### Determination of the strain along [11-20] under uniaxial stress at which Zr4Al2CN (P-3m1) attains a target mean nearest-neighbour distance

It was to be determined at which strain along [11-20] under uniaxial stress the mean nearest-neighbour distance of Zr4Al2CN (P-3m1) comes to 2.4546 Å within 0.0010 Å. Calculations were performed with UPET at the PET-OMat-S level. Runs are available at -4.5, -3, -1.5 and 0 % only.

The first run, at 0 %, gave 2.4649 Å. A value that is too high has been obtained up to this point. Since stretching a crystal usually moves its atoms apart, the setting −1.5 % is selected next, and the result is 2.4545 Å. This lies within the tolerance, and the search is ended.